I looked for a crystal with a band gap of 1.2 eV, within 0.1 eV, among 10 crystals that contain indium, working through them one at a time with LDA in GPAW. I should add that the structures used here had already been relaxed with PBEsol.

The mean atomic mass, which did not need calculating, is given for each candidate in the table below.

| candidate | structure | mean atomic mass (u) |
|---|---|---|
| Al2GaInTe4 | I222 | 93.61 |
| Hf2InC | P6_3/mmc | 120.95 |
| KHf2InSe6 | Amm2 | 98.47 |
| GaInHgTe4 | I-4 | 127.93 |
| ScInO3 | R3m | 41.55 |
| Al5InN6 | C2/m | 27.81 |
| In3AsPN | Imm2 | 77.39 |
| AlGaIn2Sb4 | P3m1 | 101.67 |
| AlIn2N3 | Cmc2_1 | 49.77 |
| Al3Ga2InAs2P4 | Cm | 50.75 |

Since earlier results for crystals that contain indium show that a higher mean atomic mass mostly comes with a smaller band gap, I let this guide the choice.

My first choice was Al2GaInTe4, and its band gap turned out to be 0.0 eV.

This was too low, which called for a lower mean atomic mass. I chose Al3Ga2InAs2P4 at 50.75 u, and the result was 1.2 eV.

This is therefore the crystal the search was meant to find, reached after two runs.